Search among 8 crystals that contain tin for a maximum atomic spin moment of 2.8 μB, within 0.1 μB. Each candidate is calculated separately with PBE, using the unnamed code. From earlier calculations, the density of states at the Fermi level of every candidate is known. The values are:

```
candidate  structure  DOS at the Fermi level (states/eV per atom)
Fe2NiSn         Ama2                                        0.763
CdCuSn2O6         R3                                        0.363
CrSn2         P6_422                                        0.826
CoSn       NiAs type                                        0.713
Mn2NiSn         Ama2                                        0.804
Ba2MnSnO6     P4/mmm                                        0.148
Cu2GeSnO6         R3                                        0.596
ZnCuSn2O6         R3                                        0.486
```

In earlier results for crystals that contain tin, the density of states at the Fermi level and the maximum atomic spin moment mostly rise together: a higher density of states at the Fermi level, a larger maximum atomic spin moment. This trend guides the search among the candidates.

The first candidate is Fe2NiSn. Its maximum atomic spin moment comes out at 2.5 μB. To raise the result, CrSn2 is taken next, with a higher density of states at the Fermi level of 0.826 states/eV per atom. It gives 3.3 μB. Linear estimate: density of states at the Fermi level about 0.787 states/eV per atom. Nearest remaining candidate: Mn2NiSn, 0.804 states/eV per atom. Result: 2.7 μB. This crystal meets the target 2.8 μB within the tolerance, so it is the one sought. The search ends after three runs.